We want the lattice parameter a of ZrHfGa2P4F2 (Imm2) at 3.7334 Å, within 0.0040 Å. Calculations with PET-OMAD-S+D3(BJ) in UPET tell us which pressure achieves this. Runs are available at 0, 2, 4 and 6 GPa and at no other setting, so the answer must be one of these.

The first run, at 6 GPa, gives 3.7119 Å.

The last value is too low, and pressure usually shortens the lattice parameters. So we step to 4 GPa, where the calculation returns 3.7312 Å. With this value inside the tolerance, the search is complete after two runs.